**Finding the share of Ga replaced by In that gives AlGa3O6 (R3) a target lattice parameter c**

For AlGa3O6 (R3), the share of Ga replaced by In is varied until the lattice parameter c reaches 13.6606 Å within 0.0400 Å. Each run is a SevenNet-0 calculation in SevenNet. The data set covers 0, 33.3, 66.7 and 100 % and no intermediate settings.

First, at 0 %: 13.5107 Å. A first run at the edge of the range gave a value that was too low. Because settings remain on one side only, 33.3 % is tried next. It gives 13.6629 Å.

Since this lies within the tolerance of the target, no further runs are needed. Interpolated between the runs, 32.8 % is roughly where exactly 13.6606 Å would be reached.